Finding the pressure that gives PbS (rock salt) a chosen volume per atom

We want the pressure that brings the volume per atom of PbS (rock salt) to 26.68 Å³. A deviation of up to 0.10 Å³ is accepted. The runs use LAK, in VASP. Bear in mind that the runs are limited to 0, 1.5, 3 and 4.5 GPa.

The first run is at 0 GPa. It gives 28.08 Å³. The current value is too high. It is known that pressure lowers the volume per atom. This points towards 3 GPa, which gives 26.71 Å³. The target is met, so the search finishes.